Screening crystals that contain molybdenum for a chosen net spin moment per atom

This section searches 12 crystals that contain molybdenum for a net spin moment per atom of 0.31 μB, within 0.03 μB. Each candidate is calculated in turn with PBEsol in FLEUR. Atomic positions and cells were relaxed beforehand with PBE. The table shows the density of states near the Fermi level for each candidate. These values were obtained in earlier calculations.

| candidate | structure | DOS within 0.2 eV of the Fermi level (states/eV per atom) |
|---|---|---|
| FeMo3N4 | P2/m | 0.6 |
| Ti2FeMo | P2/m | 1.2 |
| CoMoSi | half-Heusler | 1.5 |
| Au7Mo | Im-3m | 0.5 |
| Co3Mo | P6_3/mmc | 0.9 |
| Co3Mo | P-6m2 | 1.1 |
| Ba2FeMoO6 | Fm-3m | 0.2 |
| Co3Mo | Cu3Au type | 1.0 |
| MnMo3N4 | P2/m | 0.6 |
| MoO2 | rutile | 0.5 |
| VMoTe2 | P-3m1 | 0.6 |
| La2FeMoPb2 | P-4m2 | 1.4 |

Among crystals that contain molybdenum, a higher density of states near the Fermi level mostly goes with a smaller net spin moment per atom. The search uses this to pick candidates.

1. A first calculation for Ti2FeMo yields a net spin moment per atom of 0.07 μB.
2. The result is too low. So the search turns to a lower density of states near the Fermi level. The choice is Co3Mo (P6_3/mmc), at 0.9 states/eV per atom. Its result is 0.15 μB.
3. By a straight line through the last two points, the target lies near a density of states near the Fermi level of 0.3 states/eV per atom. Of the candidates left, Ba2FeMoO6 is closest, with 0.2 states/eV per atom. It yields 0.40 μB.
4. This is above the target. The next crystal is Au7Mo, whose density of states near the Fermi level of 0.5 states/eV per atom is higher. It gives 0.44 μB.
5. Contrary to the rule of thumb, Au7Mo moved the result away from the target. Other factors besides the density of states near the Fermi level play a part. The search goes on from here. Being above the target, this points to a crystal with a higher density of states near the Fermi level, and FeMo3N4, at 0.6 states/eV per atom, yields 0.33 μB.

This value is close enough to the target. No further crystal is checked.